Which of 10 crystals of space group I4/mmm has a minimum direct gap of 0.979 eV, within 0.100 eV? Candidates are calculated one at a time with TPSS in VASP 6.6.1. The following table gives the mean nearest-neighbour distance of every candidate. These values come from earlier calculations.

| candidate | mean nearest-neighbour distance (Å) |
|---|---|
| Ca2GeO4 | 2.00 |
| CsAgO | 2.38 |
| Pb3SeS2 | 2.98 |
| Al2GaN3 | 2.03 |
| SrC2 | 1.76 |
| Ta2O5 | 1.92 |
| Sr2ZnN2 | 2.13 |
| RbAgO | 2.34 |
| Sc2GaN3 | 2.17 |
| Ba2ZnN2 | 2.16 |

The choice was guided by earlier results for crystals of space group I4/mmm, in which a larger mean nearest-neighbour distance mostly comes with a smaller minimum direct gap.

For the first candidate, Ca2GeO4, the result is 3.567 eV. Too high a value calls for a larger mean nearest-neighbour distance. The next candidate, Pb3SeS2 with 2.98 Å, gives 0.403 eV. Because the result is too low, RbAgO is calculated next, as its mean nearest-neighbour distance of 2.34 Å is smaller. It gives 1.653 eV. Since the value is too high, the next candidate should have a larger mean nearest-neighbour distance. CsAgO (2.38 Å) is chosen and gives 1.622 eV. Based on the results and the rule used to guide the search, the crystal sought should have a mean nearest-neighbour distance between 2.38 Å and 2.98 Å. None of the remaining candidates falls within these limits, so the search was stopped. The nearest value came from Pb3SeS2 (0.403 eV).